Which of 13 crystals of space group I-4 has a band gap of 1.659 eV, within 0.200 eV? The band gap is calculated for one candidate at a time, with r2SCAN+rVV10 in VASP 6.6.1.

The mean nearest-neighbour distance of every candidate is known from earlier calculations. We list them below.

\begin{tabular}{lr}
\hline
candidate & mean nearest-neighbour distance (Å) \\
\hline
Ga2HgS4 & 2.321 \\
Ga2HgSe4 & 2.453 \\
BAsO4 & 1.507 \\
CuAgHgSiSe4 & 2.399 \\
BPO4 & 1.474 \\
AlPS4 & 2.084 \\
Ga2HgTe4 & 2.661 \\
AlGaAu2S4 & 2.322 \\
Mg2SiGeAs4 & 2.427 \\
Na2AlGaS4 & 2.380 \\
ZnCuAgSiSe4 & 2.373 \\
AlPO4 & 1.560 \\
AlGaAg2S4 & 2.328 \\
\hline
\end{tabular}

We choose candidates using a trend in earlier results for crystals of space group I-4. In these, the band gap is mostly smaller when the mean nearest-neighbour distance is larger.

AlGaAu2S4 is the first candidate. It gives 0.830 eV. Too low. A crystal with a smaller mean nearest-neighbour distance is next. AlPS4 has 2.084 Å and gives 2.645 eV. Joining the last two results by a straight line points to a mean nearest-neighbour distance near 2.213 Å. Ga2HgS4 is nearest among those left, with 2.321 Å, and gives 2.066 eV. The search ends without a match. From the results so far and the search rule, the wanted crystal should have a mean nearest-neighbour distance between 2.321 Å and 2.322 Å. No untried candidate lies in that range. The closest result was that of Ga2HgS4, at 2.066 eV.